# SiC4 (R3m): the minimum direct gap as a function of the biaxial strain in the (0001) plane

For SiC4 (R3m), the minimum direct gap is to be brought to 2.62 eV, within 0.03 eV, by varying the biaxial strain in the (0001) plane. Calculations with PBE in Quantum ESPRESSO supply the values. The accessible settings are limited to -2, -1, 0, +1 and +2 %.

At −1 %, the starting point, the result is 2.46 eV. The result lies below the target. To learn which way to move, a second run is made at −2 %. It gives 2.26 eV.

A straight line through the last two runs reaches the target at about −0.2 %. The nearest available setting is 0 %, which gives 2.64 eV. The target was 2.62 eV. This result is within the tolerance, so no further run is needed.